This search targets a mean nearest-neighbour distance of 2.8224 Å (within 0.0007 Å) for CuAuSn8 (C222), varying the biaxial strain in the (100) plane. All runs use SevenNet-l3i5 in SevenNet 0.13.0. Runs can be performed at -3.6, -2.4, -1.2 and 0 %, but not at any intermediate setting.

A first run at −2.4 % gives 2.8173 Å.

The result so far is too low. Since stretching a crystal usually moves its atoms apart, we move to −1.2 %, which gives 2.8222 Å.

This lies within the tolerance, which completes the search.